Progress report: biaxial strain in the (111) plane and the static permittivity of K2NaAlF6 (Fm-3m)

The aim of this search is the biaxial strain in the (111) plane that brings the static permittivity of K2NaAlF6 (Fm-3m) to 8.15 within 0.09. All runs use PBE in Quantum ESPRESSO 7.5. For this question I am limited to the settings -0.75, 0, +0.75 and +1.5 %, and I cannot place runs between them.

At 0 % I get 7.49. The value is too low so far. With only one point the direction is unknown, so next I calculated at +0.75 % and got 7.88. On a linear estimate through the last two runs, the target lies at about +1.27 %. I used +1.5 %, the nearest available, and obtained 8.31. The search stops here without success. Between the neighbouring settings +0.75 % and +1.5 %, the result passes the target of 8.15, but neither of them comes within the tolerance. Of the two, +1.5 % is closer, giving 8.31. Linear interpolation between their results puts the target at about +1.22 %.